We want to find the strain along [001] under uniaxial stress at which Y6ScInN8 (C2/m) has a density of 6.15 g/cm³, give or take 0.01 g/cm³. To do so, we run calculations with LDA in VASP. Only the following settings can be computed: -2.4, -1.2, 0, +1.2 and +2.4 %.

A first calculation at 0 % yields 6.24 g/cm³.
With the current result too high, physics offers a clear hint: stretching a crystal usually lowers its density. Following that hint, the search moves to +2.4 %, which gives 6.15 g/cm³.
The value now falls within the accepted range around the target, so the search is complete after two runs.